We sought, among 8 crystals of space group P3m1 that contain oxygen, a crystal with a minimum direct gap of 1.1 eV to within 0.1 eV. Candidates were calculated one after another with HSE06 using VASP. The crystal structures had previously been relaxed with PBE+D3(BJ). The candidates and their previously known mean atomic mass are as follows.

```
candidate  mean atomic mass (u)
SrGeCO                       47
CeSO                         63
ScInO3                       42
ScGaO3                       33
BaGeCO                       59
CdH2O2                       29
ScAlO3                       24
YScO3                        36
```

Among crystals of space group P3m1 that contain oxygen, a higher mean atomic mass has mostly been found together with a smaller minimum direct gap in earlier results, and the selection of candidates was guided accordingly.

1. We began with YScO3, for which the minimum direct gap is 5.8 eV.
2. To lower the result, we selected a crystal with a higher mean atomic mass: CeSO, at 63 u. Its calculation yields 1.1 eV.

The result lies within the tolerance, and this crystal is therefore the one sought.